Which strain along [1-100] under uniaxial stress gives Ta3Al3C5 (P6_3/mmc) the right volume per atom

The question here is at which strain along [1-100] under uniaxial stress the volume per atom of Ta3Al3C5 (P6_3/mmc) reaches 11.272 Å³, within 0.004 Å³. We'll answer it with MACE-MPA-0 calculations in MACE. The runs are limited to -1, -0.5, 0, +0.5 and +1 %, with nothing in between.

Starting at −1 %, we get 11.207 Å³. We know that stretching a crystal usually gives it more volume. With the current value too low, the sensible next step is −0.5 %, and that gives 11.228 Å³. From a straight line through the last two runs, the target should be around +0.55 %. We run at +0.5 %, the nearest available setting, and get 11.272 Å³. So we're within the tolerance, and that ends the search.